**Strain along [1-100] under uniaxial stress and the density of Ga5In2P7 (R3m)**

Problem: determine the strain along [1-100] under uniaxial stress that gives Ga5In2P7 (R3m) a density of 4.40 g/cm³ ± 0.01 g/cm³. Method: PET-OMAD-S+D3(BJ), as run in UPET. For this question, the available settings are 0, +1.5, +3 and +4.5 % only.

A first calculation at 0 % gives 4.49 g/cm³. So far the value is too high. It is known that stretching a crystal usually lowers its density. The search therefore moves to +3 %, with the result 4.43 g/cm³. A straight line through the last two points puts the target near +4.5 %. We run at +4.5 %, the nearest available setting, and obtain 4.40 g/cm³. The target is reached within the tolerance after three runs, and the search ends here.